Locating the target mean nearest-neighbour distance in a screen of crystals of space group P4/mmm

Using PET-OMat-S in UPET, we calculate the mean nearest-neighbour distance of 13 crystals of space group P4/mmm one by one until one reaches 2.54 Å within 0.03 Å.

For guidance, the table gives the mean atomic mass of every candidate, already known.

| candidate | mean atomic mass (u) |
|---|---|
| HfTaC2 | 95.9 |
| Mn2CdSi | 62.6 |
| Al7In | 38.0 |
| SrCaHf2O6 | 58.1 |
| SnPb3Te2S2 | 132.5 |
| Al4GaIr5 | 113.9 |
| Ca2TiNbO6 | 31.7 |
| Mn4Ga5Ni | 62.7 |
| AuPd2Sn | 132.1 |
| RuW | 142.5 |
| Ca2HfVO6 | 40.6 |
| CoNi3 | 58.8 |
| TaAl | 104.0 |

Among crystals of space group P4/mmm, a higher mean atomic mass has mostly gone with a larger mean nearest-neighbour distance in earlier results, and the choice follows this.

We start with SnPb3Te2S2. Its mean nearest-neighbour distance comes out as 3.12 Å. Since the value is too high, we pick Mn2CdSi, whose mean atomic mass is lower at 62.6 u. The result is 2.54 Å. This crystal fits the target within tolerance, so the search stops here.